Screening crystals of three elements for a chosen effective electron mass

I looked for a crystal among 9 crystals of three elements whose effective electron mass is 0.91 mₑ to within 0.03 mₑ, computing one at a time with PBEsol in VASP 6.6.1. Geometries come from an earlier relaxation with PBE.

Here are the candidates with their band gap, taken from earlier calculations:

| candidate | band gap (eV) |
|---|---|
| Na7AgO4 (R-3m) | 0.917 |
| Sc3BiO6 (R3) | 3.023 |
| CsK5S6 (Amm2) | 1.407 |
| Sr4Sb2O (I4/mmm) | 0.936 |
| Tl3ICl2 (P-6m2) | 1.974 |
| Na3NbSe4 (I-43m) | 1.246 |
| Mg3Zn5Te8 (Cm) | 1.284 |
| ZrHfO4 (Pmmn) | 4.129 |
| SrPbCl4 (R-3m) | 4.006 |

The choice uses a trend from earlier results for crystals of three elements: where the band gap is larger, the effective electron mass is mostly larger too.

First up: SrPbCl4, giving 0.76 mₑ.

As the value fell short of the target, ZrHfO4, whose band gap is larger at 4.129 eV, was calculated next and gave 0.91 mₑ.

So this one matches 0.91 mₑ, and the search ends here.